**Identifying a crystal with a chosen mean nearest-neighbour distance among crystals that contain silicon**

Which of 16 crystals that contain silicon has a mean nearest-neighbour distance of 2.67 Å, within 0.04 Å? We calculate the mean nearest-neighbour distance one candidate at a time with r2SCAN in VASP 6.6.1.

For all candidates, the mean atomic mass is available beforehand:

```
candidate      structure  mean atomic mass (u)
SiGe5Sb8              Pm                    98
ZrTiPt2Si2        Pmn2_1                    98
HgPtSi      half-Heusler                   141
SiGeN2O             P2_1                    29
Na2SrSiS4        P-42_1m                    36
Si11C                 C2                    27
GaCuSiO4            C2/m                    32
WMoSi2C4            P3m1                    48
WSiGe               C2/m                    95
Ta6WSi7             C2/m                   105
NbSi         zinc blende                    60
BeSiN2            Pca2_1                    16
Ca2Si       antifluorite                    36
Mg2SiSnN4             C2                    31
Ti2Si3C5             R3m                    24
SiGe9               Imm2                    68
```

The choice of the next candidate follows a trend seen in earlier results for crystals that contain silicon: a higher mean atomic mass mostly accompanies a larger mean nearest-neighbour distance. We start with GaCuSiO4, which gives 1.76 Å. The value is too low. Next comes Ta6WSi7, with a higher mean atomic mass of 105 u, giving 2.50 Å. Too low: the next candidate needs a higher mean atomic mass. HgPtSi, at 141 u, yields 2.67 Å. This crystal meets the target of 2.67 Å within the tolerance, so the search stops here.